Search over the pressure for a target volume per atom of TaNb4N5 (R-3m)

The aim of this part was to find the pressure at which the volume per atom of TaNb4N5 (R-3m) reached 10.582 Å³, within 0.009 Å³. To answer this, calculations were run with r2SCAN in VASP 6.6.1. Calculations could be done only for the settings 0, 1.5, 3, 4.5 and 6 GPa, and no values between or beyond these were available.

At 0 GPa, the first calculation gave 10.731 Å³.
At this point the value was too high. From physics, pressure lowers the volume per atom. Following this, 3 GPa was run next and gave 10.634 Å³.
A linear estimate based on the last two runs gave about 4.6 GPa. The run at the nearest available setting, 4.5 GPa, gave 10.587 Å³.
This was within the tolerance of the target, so the search ended.